The aim is to find which of 11 crystals that contain selenium has a volume per atom of 24.7 Å³, to within 0.4 Å³. The volume per atom is calculated for one candidate at a time with revPBE+D4 in the unnamed code.

Each candidate's mean atomic mass is available beforehand and is given in the table.

| candidate | structure | mean atomic mass (u) |
|---|---|---|
| HgSe | zinc blende | 139.8 |
| MoSe2 | P6_3/mmc | 84.6 |
| CdSe | zinc blende | 95.7 |
| GeSe | Pnma | 75.8 |
| SnSe | rock salt | 98.8 |
| GeSe | rock salt | 75.8 |
| PbSe | rock salt | 143.1 |
| MnSe | rock salt | 67.0 |
| ZrSe2 | CdI2 type | 83.1 |
| ZnSe | zinc blende | 72.2 |
| SnSe2 | CdI2 type | 92.2 |

For crystals that contain selenium, previous results suggest that the volume per atom is mostly larger when the mean atomic mass is higher, and the candidates are chosen with this in mind. The first calculation, for GeSe (Pnma), gives a volume per atom of 22.0 Å³. As the result is too low, the search moves to a higher mean atomic mass, choosing CdSe (95.7 u). This gives 28.5 Å³. The last two results, joined by a straight line, reach the target at a mean atomic mass of approximately 84.1 u. The next candidate is therefore MoSe2 (84.6 u), giving 19.3 Å³. Drawing a straight line through the two latest results gives a mean atomic mass of about 91.1 u. SnSe2, with 92.2 u, is the nearest of those remaining and gives 24.9 Å³. That matches the target of 24.7 Å³, and the search stops after four runs.